The question was which of 10 crystals of space group I-42m that contain oxygen had a maximum zone-centre phonon frequency without LO shift of 727 cm⁻¹, within 7 cm⁻¹. I calculated the maximum zone-centre phonon frequency without LO shift for one candidate at a time with r2SCAN in the unnamed plane-wave code. The mean nearest-neighbour distance of each candidate was already known from earlier calculations:

\begin{tabular}{lr}
\hline
candidate & mean nearest-neighbour distance (Å) \\
\hline
LuScAl2O6 & 1.928 \\
CaTi2PbO6 & 2.075 \\
ScAl2BiO6 & 1.965 \\
Na3VO4 & 1.933 \\
Zr2HfTiO8 & 1.980 \\
Cs3NbO8 & 1.902 \\
ZrHf3O8 & 2.060 \\
BaCaTi2O6 & 2.100 \\
SrHfAl2O6 & 1.976 \\
K3NbO8 & 1.831 \\
\hline
\end{tabular}

For crystals of space group I-42m that contain oxygen, a larger mean nearest-neighbour distance had mostly gone with a lower maximum zone-centre phonon frequency without LO shift in earlier results. I chose candidates with that in mind.

The search began with SrHfAl2O6, for which I got 772 cm⁻¹. Since the value was too high, I went for ZrHf3O8, with a larger mean nearest-neighbour distance of 2.060 Å. It came out at 718 cm⁻¹. The result was below the target, so the next candidate needed a smaller mean nearest-neighbour distance. I chose Zr2HfTiO8 (1.980 Å), which gave 751 cm⁻¹. No untried candidate had a mean nearest-neighbour distance between 1.980 Å and 2.060 Å, which is where the results and the search rule placed the crystal we were after. I closed the search at that point. The closest value came from ZrHf3O8, at 718 cm⁻¹.